## A target surface energy among films with (110) faces

Task: among 12 films with (110) faces, find one whose surface energy is 2.421 J/m², within 0.030 J/m². The surface energy comes from Stillinger-Weber calculations in LAMMPS 22 Jul 2025, done one at a time.

The mean nearest-neighbour distance of each candidate is known from earlier calculations:

```
candidate     crystal structure    film  mean nearest-neighbour distance (Å)
CdZnS2(110)               I-42d   7.9 Å                               2.3957
ZnS(110)            zinc blende   5.7 Å                               2.3392
GaN(110)            zinc blende   4.8 Å                               1.9539
Zn2CdS3(110)             Cmc2_1  11.7 Å                               2.3767
Cd2SeS(110)               I-42d   8.4 Å                               2.5521
HgZnTe2(110)              I-42d   6.7 Å                               2.6839
HgSe(110)           zinc blende  17.4 Å                               2.6343
CdS(110)            zinc blende  10.4 Å                               2.5266
HgS(110)            zinc blende  18.7 Å                               2.5366
CdSe(110)           zinc blende  11.0 Å                               2.6197
Cd3SeS2(110)             Cmc2_1  12.6 Å                               2.5436
CdTe(110)           zinc blende   9.3 Å                               2.8172
```

Previous results for films with (110) faces suggest a link: a larger mean nearest-neighbour distance mostly comes with a lower surface energy. The choice of candidates follows this. The search starts with Cd2SeS(110), which gives 0.846 J/m². The value lies below the target, so the next candidate needs a smaller mean nearest-neighbour distance. GaN(110), with 1.9539 Å, gives 2.416 J/m². This is the crystal the search was aiming for.